Effect of pressure on the basal-plane phonon-limited resistivity at 300 K of NiS (NiAs type)

The question is at which pressure the basal-plane phonon-limited resistivity at 300 K of NiS (NiAs type) reaches 44.84 μΩ cm, within 0.60 μΩ cm. We answer it with r2SCAN calculations in the unnamed plane-wave code. Keep in mind that the calculations are available at 0, 5, 10 and 15 GPa and at no other settings.

A first calculation at 0 GPa returns 54.82 μΩ cm.

Starting from an extreme setting, the first result was too high. Settings on that side are exhausted by definition, so we move inward to 5 GPa. The result there is 48.53 μΩ cm.

Fitting a straight line to the last two runs gives about 7.9 GPa. The nearest available setting, 10 GPa, yields 44.93 μΩ cm.

That result is close enough to the target, and the search ends.

The table below lists all runs described above, in the order in which they were made.

| pressure (GPa) | basal-plane phonon-limited resistivity at 300 K (μΩ cm) |
|---|---|
| 0 | 54.82 |
| 5 | 48.53 |
| 10 | 44.93 |